The aim is to locate the biaxial strain in the (0001) plane for which the band gap of SiC (P-6m2) comes to 1.576 eV within 0.008 eV, using rev-vdW-DF2 in Quantum ESPRESSO. The calculations can only be done at -1.5, -1, -0.5 and 0 %, not at values in between.

At -1 %, the first result is 1.690 eV. That is too high, and since a single run does not show which way to go, a second run was made at -0.5 %, giving 1.637 eV. A straight line through the last two runs reaches the target at about +0.08 %. The nearest available setting is 0 %, which gives 1.581 eV. That meets the target within the tolerance, so we can stop here.